The bulk modulus of 13 crystals of two elements is calculated one candidate at a time, with PBEsol in VASP 6.6.1, until one reaches 113.76 GPa within 8.00 GPa. Values of the volume per atom, taken from earlier calculations, are listed for all candidates.

```json
[
  {"candidate": "Mn2B (I4/mcm)", "volume per atom (Å³)": 8.5},
  {"candidate": "Cs2O (R-3m)", "volume per atom (Å³)": 33.8},
  {"candidate": "Ta3Ga2 (P4/mbm)", "volume per atom (Å³)": 16.2},
  {"candidate": "Fe3W (Fm-3m)", "volume per atom (Å³)": 12.0},
  {"candidate": "CaSi2 (P4_132)", "volume per atom (Å³)": 21.0},
  {"candidate": "NaAu2 (cubic Laves)", "volume per atom (Å³)": 19.8},
  {"candidate": "CuBr (wurtzite)", "volume per atom (Å³)": 21.8},
  {"candidate": "CaZn5 (P6/mmm)", "volume per atom (Å³)": 16.8},
  {"candidate": "TiAl3 (Cmmm)", "volume per atom (Å³)": 15.9},
  {"candidate": "MgZn (P4/mmm)", "volume per atom (Å³)": 17.2},
  {"candidate": "InAu2 (I4/mmm)", "volume per atom (Å³)": 18.7},
  {"candidate": "TaPd (R-3m)", "volume per atom (Å³)": 16.0},
  {"candidate": "TaPd2 (Immm)", "volume per atom (Å³)": 15.3}
]
```

The choice is guided by earlier results for crystals of two elements: a larger volume per atom usually comes with a lower bulk modulus. Mn2B is calculated first and gives 346.29 GPa. The value lies above the target, so CuBr is chosen for its larger volume per atom, 21.8 Å³. It yields 54.30 GPa. The last two results, joined by a straight line, suggest a volume per atom of about 19.1 Å³. The nearest candidate still available is InAu2 at 18.7 Å³. It gives 114.63 GPa. This is within the tolerance, and the search stops at this crystal after three runs.